## Pressure required for a target density in Au2S (Pn-3m)

For Au2S (Pn-3m), the pressure giving a density of 9.891 g/cm³, within 0.030 g/cm³, was sought. The runs used PBEsol in SIESTA 5.4.2. Runs were available for 0, 1.5, 3 and 6 GPa, and only for these.

The search began at 0 GPa, which gave 9.733 g/cm³.

The value so far was too low. Because pressure raises the density, the next run used 1.5 GPa, which gave 9.907 g/cm³.

Since this met the target within the tolerance, the search was complete after two runs.